We search 12 crystals that contain selenium for an electronic permittivity of 7.0, allowing 0.1 either way. One candidate at a time, the electronic permittivity is calculated with PBEsol in the unnamed plane-wave code.

Earlier calculations provide the minimum direct gap of every candidate, as listed here.

```
candidate	minimum direct gap (eV)
Al2Au2SeS3 (C2)	1.85
AlSe (Pnnm)	1.61
Al2Ag2SeS3 (C2)	1.62
GeSe2 (I-42d)	1.62
Mg2Zn3SeS4 (I-4m2)	2.30
AlAgSeS (I2_12_12_1)	1.47
Zn2SeS (Pmn2_1)	1.53
Sr2CdSe2F2 (P-4m2)	1.90
Zn6Se5S (R3)	1.39
Be4CdSe4S (Imm2)	2.26
Mg3Zn3Se2S4 (P3m1)	1.70
Zn2SeS (I-42d)	1.62
```

Earlier results for crystals that contain selenium show that those with a larger minimum direct gap mostly have a lower electronic permittivity. We use this to guide the choice among the candidates.

The search opens with Zn2SeS (I-42d), whose calculated electronic permittivity is 6.7.

The value lies below the target, so we turn to Zn2SeS (Pmn2_1), whose minimum direct gap of 1.53 eV is smaller. It comes out at 6.6.

With Zn2SeS (Pmn2_1) we ended up further from the target, contrary to the rule of thumb. Clearly minimum direct gap does not decide everything, and we continue. We are too low, which points to a crystal with a smaller minimum direct gap. With 1.39 eV, Zn6Se5S fits, and it gives 7.1.

This is the crystal that meets the target, found after three runs.